At which strain along [11-20] under uniaxial stress does the volume per atom of VSi2 (P6_422) reach 12.71 Å³, within 0.01 Å³? This section answers the question with PBE calculations in SIESTA. Calculations are available only at -2.4, -1.6, -0.8 and 0 %.

The search starts at -2.4 %, where the result is 12.64 Å³. So far the value is too low. It is known that stretching a crystal usually gives it more volume. The next run accordingly used -1.6 % and obtained 12.71 Å³. With this result inside the tolerance, the search is complete.